Sifting through crystals that contain aluminium in pursuit of a given effective electron mass

We look for a crystal with an effective electron mass of 0.68 mₑ, within 0.02 mₑ, among 11 crystals that contain aluminium, calculating one candidate after another with PBE in CP2K. The crystal structures had already been relaxed with LDA before these calculations were made. Previous calculations supply the band gap of all the candidates, gathered in the table below.

```
candidate   structure  band gap (eV)
Al2Ga3InN6         Cm           2.05
LaScAlBiO6         R3           2.85
LuScAl2O6       I-42m           3.06
GaAlSb2            Cm           0.39
Al5GaN6          P31m           3.96
Sr2NbAlO6      P4/mmm           0.55
AlGaInN3         P2_1           1.88
Al4GaInN6        P3m1           1.63
AlGa2InAs4         Cm           0.62
LuYAl2O6        I-42m           3.84
AlIn2AsP2        Imm2           1.19
```

Looking at earlier results for crystals that contain aluminium, a larger band gap generally comes with a larger effective electron mass. This trend, limited to crystals that contain aluminium, shapes the search.

Beginning with Sr2NbAlO6, we obtain an effective electron mass of 0.40 mₑ.

To bring the value up, the next choice has a larger band gap: Al4GaInN6, at 1.63 eV, giving 0.37 mₑ.

Al4GaInN6 goes the wrong way, which shows that the band gap alone does not decide the outcome. The search continues. To bring the value up, the next choice has a larger band gap: LaScAlBiO6, at 2.85 eV, giving 0.47 mₑ.

That is too low, so the next candidate should have a larger band gap: LuYAl2O6, with 3.84 eV. It gives 0.67 mₑ.

With that result, the search has found its crystal, after four runs.